## Minimum direct gap of Sr2HfTiO6 (Amm2) as a function of biaxial strain in the (100) plane

This section searches for the biaxial strain in the (100) plane that gives Sr2HfTiO6 (Amm2) a minimum direct gap of 2.9 eV, with a tolerance of 0.1 eV. All runs use vdW-DF-C09, as implemented in SIESTA 5.4.2. The geometries were taken from an earlier relaxation with PBE. Calculations are available only at -3, -1.5, 0, +1.5 and +3 %.

The first run, at 0 %, gives 3.3 eV. Being above the target, this result alone does not show which way to move. A run at +3 % gives 3.6 eV. Drawing a straight line through the last two results gives about −4.0 % for the target. We use −3 %, the nearest available setting, and obtain 2.6 eV. From a linear estimate through the last two points, the target lies at about −1.2 %. The run at the nearest available setting, −1.5 %, gives 3.0 eV. The target value 2.9 eV is reached within the tolerance, which ends the search.